# How the shortest interatomic distance of AgInTe2 (chalcopyrite) depends on uniaxial strain along z: status of the search

For AgInTe2 (chalcopyrite), I want to know at which uniaxial strain along z the shortest interatomic distance equals 2.817 Å to within 0.001 Å. I run the unnamed code with PBE at a series of settings to find out. I have set up calculations at 0, +0.75, +1.5, +2.25 and +3 % only. Settings between these values are not possible.

My first calculation was at 0 %. The result is 2.813 Å. The value so far was too low. Since stretching a crystal usually moves its atoms apart, I moved to +1.5 %, on the side this points to, and obtained 2.828 Å. The linear estimate from the last two runs is about +0.40 %. At +0.75 %, the nearest setting I can use, the result is 2.820 Å. The search stops here without success. Between the neighbouring settings 0 % and +0.75 %, the result passes the target of 2.817 Å, but neither of them comes within the tolerance. Of the two, +0.75 % is closer, giving 2.820 Å. Linear interpolation between their results puts the target at about +0.43 %.